Goal: among 10 crystals of space group P3m1 that contain nitrogen, find one with an effective hole mass of 0.385 mₑ within 0.020 mₑ. Each candidate is calculated in turn with PBEsol using VASP. Earlier calculations give the minimum direct gap of each candidate:

```
candidate    minimum direct gap (eV)
HfCdN2                          1.14
YSc2Ga3N6                       1.29
Al4GaIn7N12                     0.46
GaAl3N4                         3.29
Al3GaIn2N6                      0.74
AlInB2N4                        0.88
Al4GaInN6                       1.42
YGa4InN6                        0.76
GaB3P2N2                        0.53
ScAlGa2N4                       2.59
```

Among crystals of space group P3m1 that contain nitrogen, earlier results show that a larger minimum direct gap mostly goes with a larger effective hole mass, and the choice follows this. The first candidate is Al4GaInN6, and its effective hole mass comes out as 0.760 mₑ. Above target, so the search moves to a smaller minimum direct gap: Al4GaIn7N12 at 0.46 eV gives 0.209 mₑ. Linear estimate: a minimum direct gap near 0.77 eV. The closest remaining candidate is YGa4InN6 at 0.76 eV, which yields 0.596 mₑ. From the last two results, a straight line points to a minimum direct gap near 0.60 eV. Running GaB3P2N2, at 0.53 eV, gives 0.387 mₑ. This is the crystal that was looked for. It meets 0.385 mₑ, and the search needed four runs.